Matching a wanted band gap with one of the crystals that contain oxygen

We look for a band gap of 4.144 eV, within 0.200 eV, among 16 crystals that contain oxygen, calculating one candidate at a time with PBE+D3 in CP2K. The structures themselves were relaxed with r2SCAN, not with the method used for the values. Here are the candidates with their known mean atomic mass:

```
candidate  structure  mean atomic mass (u)
SnO2            Pbcn                    50
SiO2          P6_422                    20
La2O3           Ia-3                    65
La2O3         P6/mmm                    65
ZnCdCu2O4         Pm                    46
LiNO3            R3m                    14
SrAl2SnO6      I-42m                    36
MgZnO2          R-3m                    30
Li2SO4        P2_1/c                    16
NaAlSi2O6       C2/c                    20
SnSiO4          Pnc2                    35
Sr2CuTeO6       I4/m                    46
LaHO2         P2_1/m                    43
K2CO3           C2/c                    23
CdGe2SnO7         C2                    44
CdSi2SnO7         C2                    36
```

In earlier results for crystals that contain oxygen, the band gap mostly falls as the mean atomic mass rises, so a higher mean atomic mass points to a smaller band gap. This guides our choice.

The first candidate is NaAlSi2O6, with a band gap of 5.566 eV. The result is above the target, so we move to a higher mean atomic mass. The crystal MgZnO2, at 30 u, gives 2.263 eV. Fitting a straight line to the last two points suggests a mean atomic mass of about 24 u. The candidate closest to that is K2CO3 (23 u): 4.101 eV. This crystal meets the target within the tolerance, and the search ends after three runs.